# Which of the crystals that contain palladium has the wanted Young's modulus

Question: which of 16 crystals that contain palladium has a Young's modulus of 35.2 GPa, within 7.0 GPa? Method: r2SCAN in VASP, one candidate per run. Earlier calculations give the volume per atom of each candidate. They are listed below.

| candidate | structure | volume per atom (Å³) |
|---|---|---|
| PdGe | Pnma | 16.15 |
| Hf3Pd5 | P4/mmm | 17.10 |
| K2PdAs2 | Cmcm | 28.28 |
| Cs2PdF6 | Fm-3m | 20.15 |
| AuPd3 | Cmmm | 15.63 |
| PdPt3S4 | Fmmm | 18.72 |
| CuPd2Sn | P4/mmm | 15.41 |
| AlPd | CsCl type | 14.21 |
| PdSnS | Pca2_1 | 19.62 |
| VPdPt | Pmmm | 14.29 |
| YPdBi | half-Heusler | 24.96 |
| PdSi | NiAs type | 15.63 |
| NiPd | P4/mmm | 12.94 |
| PdSi | Pmmn | 14.23 |
| Al3Pd5 | Cmmm | 14.34 |
| Ga2Pd | antifluorite | 17.30 |

Among crystals that contain palladium, those with a larger volume per atom mostly have a lower Young's modulus. The search uses this as a guide.

Starting with PdSi (NiAs type) gives 92.4 GPa. The result is above the target. The next candidate should have a larger volume per atom. PdPt3S4, at 18.72 Å³, gives 88.7 GPa. Too high. PdSnS is chosen next for its larger volume per atom of 19.62 Å³. The result is 130.8 GPa. The result for PdSnS moved away from the target, against the rule of thumb. The volume per atom is not all that counts. Since the value is too high, we try YPdBi, whose volume per atom is larger at 24.96 Å³. The result is 107.2 GPa. This is too high. A crystal with a larger volume per atom is next: K2PdAs2, with 28.28 Å³. It gives 31.8 GPa. The search ends with this crystal, after five runs. Its result is within the tolerance.